Finding the share of Ta replaced by V at which TaNbC2 (C2/m) attains a chosen lattice parameter b

I sought the share of Ta replaced by V at which the lattice parameter b of TaNbC2 (C2/m) reaches 3.1184 Å within 0.0050 Å, using PBE calculations in CP2K. Calculations can be carried out only at the following settings: 0, 33.3, 66.7 and 100 %.

The initial calculation at 33.3 % resulted in 3.1428 Å. The result is too high, but one point cannot show the direction of change, so I added a run at 100 %. This gave 3.0762 Å. A linear estimate from the last two runs places the target near 58 %. I therefore ran at 66.7 %, the closest setting available, and obtained 3.1150 Å. The result agrees with the target within the tolerance, and the search was complete after three runs.

For reference, I give every run in the following table, in the order in which it was performed.

```
share replaced (%)   b (Å)
33.3                3.1428
100                 3.0762
66.7                3.1150
```